The task is to find the biaxial strain in its plane that brings the band gap of HfTiS4 (single layer) to 0.55 eV, within 0.01 eV. Each run is a calculation with PBE in VASP 6.6.1. Runs are possible at 0, +1, +2 and +3 %, and at no other setting.

The first setting is +2 %. It gives 0.63 eV.

The value is above the target. The direction to move is not yet known, so we try 0 %. The result is 0.47 eV.

Drawing a straight line through the last two points, we expect the target near +1.0 %. The run at +1 %, the nearest setting, gives 0.55 eV.

The target of 0.55 eV is thus met. The search required three runs.